At which strain along [100] under uniaxial stress does the transverse strain of GeC (Pm) come to 0.15 %, within 0.03 %? We answer this with PET-OMat-S calculations in UPET. Runs are available at -1, -0.5, +0.5 and +1 % and at no other setting.

The first run, at -1 %, gives 0.31 %.

With the value too high, the study turns to the side that the physics favours, because a crystal that is stretched in one direction usually shrinks across it. It runs -0.5 % and obtains 0.14 %.

The result lies within the tolerance, which ends the search after two runs.